# Matching a wanted mean nearest-neighbour distance across crystals of space group Cmc2_1

Using VASP with r2SCAN, the workflow calculates the mean nearest-neighbour distance of 15 crystals of space group Cmc2_1 one by one until it finds a value of 1.9550 Å, within 0.0400 Å. Already known for every candidate, the mean atomic mass is given in the following table.

```
candidate,mean atomic mass (u)
Mg3Se2S,44
Zn3TeS2,65
Li2GeO3,22
Ca3Mn2O7,29
BaSrHgP2,97
Li2SnO3,30
Hf3CoNiSi3,92
Mg3Ti2O7,23
Cs2Se3,101
Zn2CdTe3,104
Zn2CdO3,49
Cd3TeSe2,104
Li2GeS3,30
Na2Se3,57
LaTaTe4,138
```

For crystals of space group Cmc2_1, a higher mean atomic mass has mostly been found together with a larger mean nearest-neighbour distance in earlier results. The search uses this to decide which candidate to calculate next.

The first candidate is Cs2Se3, whose mean nearest-neighbour distance comes out as 2.8683 Å. This is too high, so the next candidate should have a lower mean atomic mass. The choice is Li2GeO3, whose mean atomic mass is 22 u, and it gives 1.8026 Å. The result falls short of the target, so the search moves to Mg3Se2S, whose mean atomic mass of 44 u is higher. It gives 2.4909 Å. Following a straight line through the previous two results, the target should lie at a mean atomic mass near 27 u. Of the crystals not yet calculated, Ca3Mn2O7 (29 u) is closest, giving 1.9961 Å. With the last result too high, Mg3Ti2O7 is chosen next for its lower mean atomic mass of 23 u. Its calculation gives 1.9392 Å. This crystal satisfies the target within the tolerance, which ends the search after five runs.